## Search over pressure for a target mean nearest-neighbour distance in CsF (rock salt)

Using VASP with PBEsol, we locate the pressure at which CsF (rock salt) reaches a mean nearest-neighbour distance of 2.9440 Å to within 0.0040 Å. The available settings are limited to 0, 1, 2 and 3 GPa.

The search begins at 3 GPa, which gives 2.8897 Å. We know that pressure usually brings the atoms closer together. As the present value is too low, the search continues with 2 GPa and obtains 2.9149 Å.

A straight line through the last two runs reaches the target at about 0.8 GPa. The nearest available setting is 1 GPa, which gives 2.9440 Å. The search therefore ends after three runs, since the result falls within the tolerance.